Among 11 crystals of 5 elements, we search for one whose maximum zone-centre phonon frequency without LO shift equals 120.68 cm⁻¹ to within 30.00 cm⁻¹. Each candidate is calculated in turn with PET-OMat-S in UPET. As a starting point, the following table gives the volume per atom of each candidate, taken from earlier calculations.

| candidate | volume per atom (Å³) |
|---|---|
| SnPb3TeSe2S (Pmm2) | 30.10 |
| RbKLiInCl6 (F-43m) | 27.12 |
| KNbCdWO6 (F-43m) | 13.16 |
| Mg2MnNi4RhC2 (I4/mmm) | 11.50 |
| HfTiW2N4O4 (Cm) | 13.57 |
| ZrSiGe3SnN8 (Pm) | 13.74 |
| In2Ag2IBr2Cl (P4mm) | 37.73 |
| CaCu2SnSe3S (Cm) | 25.38 |
| Hf4Ti2SiGeO16 (P-4m2) | 11.87 |
| NaLaTaFeO6 (F-43m) | 12.05 |
| ZrTi2NbSi6Ge2 (C2) | 15.45 |

The choice of candidates is guided by earlier results for crystals of 5 elements, in which a larger volume per atom usually came with a lower maximum zone-centre phonon frequency without LO shift. A first calculation on Mg2MnNi4RhC2 yields 777.30 cm⁻¹. Being above the target, this result leads us to SnPb3TeSe2S, which has a larger volume per atom of 30.10 Å³. The calculation returns 157.45 cm⁻¹. This is too high, so a crystal with a larger volume per atom is chosen next: In2Ag2IBr2Cl, with a volume per atom of 37.73 Å³. It gives 139.34 cm⁻¹. This crystal is therefore the one being looked for, and the search stops.